# Search for an ionisation energy target among films with (010) faces

Which of the 10 films with (010) faces has an ionisation energy of 6.416 eV, to within 0.070 eV? Calculations with LDA in VASP answer this, taking one candidate at a time. The mean nearest-neighbour distance of each candidate is known from earlier calculations and is listed below.

```
candidate        crystal structure    film  mean nearest-neighbour distance (Å)
GaIn2AsP2(010)                Imm2  18.3 Å                                2.417
Si2N2O(010)                 Cmc2_1   5.5 Å                                1.628
ZnCdSb3I(010)                   Cc  10.0 Å                                2.700
TiO2(010)                     Pbcn   5.4 Å                                1.822
Al3GaSbAs3(010)                 Cm   8.1 Å                                2.448
Si2GeN4(010)                P2_1/m   5.9 Å                                1.682
ScInN2(010)                   C2/m   6.4 Å                                2.107
AlIn2As2P(010)                  Cm   4.1 Å                                2.403
LiSbSe2(010)                    Cm   8.4 Å                                2.569
ZnCdHgS3(010)                 Imm2   4.0 Å                                2.331
```

Among films with (010) faces, a larger mean nearest-neighbour distance has in earlier results mostly gone with a lower ionisation energy. The choice of candidates follows this rule.

The first candidate is LiSbSe2(010), with an ionisation energy of 4.999 eV. Since the value lies below the target, ScInN2(010) is chosen for its smaller mean nearest-neighbour distance of 2.107 Å. It yields 4.636 eV. Contrary to the guide, ScInN2(010) moves the result away from the target. The mean nearest-neighbour distance is therefore not the only factor, and the search goes on. Since the value lies below the target, Si2N2O(010) is chosen for its smaller mean nearest-neighbour distance of 1.628 Å. It yields 6.590 eV. A straight line through the last two results puts the target at a mean nearest-neighbour distance of about 1.671 Å. Of the crystals left, Si2GeN4(010) comes nearest, with 1.682 Å, and gives 6.424 eV. The tolerance is met, and this crystal is the one looked for. The search took four runs.